YGa2InO6 (P-3m1): which biaxial strain in the (0001) plane gives a band gap of 1.74 eV, to within 0.01 eV? Calculations with LDA in CP2K 2026.2 should answer this. These calculations use geometries relaxed earlier with PBEsol. Calculations are limited to the settings -3, -1.5, 0, +1.5 and +3 %.

At +3 % the result is 1.69 eV. A value below the target at the end of the range leaves only one direction open. The run with +1.5 % comes next and gives 1.75 eV. That meets the target of 1.74 eV within tolerance. No further runs needed.